The question is which biaxial strain in the (0001) plane gives SrCd2As2 (P-3m1) a strain normal to the plane of -0.828 %, within 0.200 %. Runs at several settings with PET-MAD-S 1.6 in UPET 0.3.1 answer it. For reference, the available settings are -2.4, -1.2, +1.2 and +2.4 %, and no others.

A first run is made at +2.4 %. The result is -1.664 %. The current value is too low. From physics, a crystal that is stretched in a plane usually gets thinner across it, so the search steps to -1.2 %. This gives 0.852 %. A linear estimate from the last two runs puts the target near +1.2 %. The closest setting that can be used is +1.2 %, and it gives -0.840 %. The result meets the target within the tolerance, which ends the search after three runs.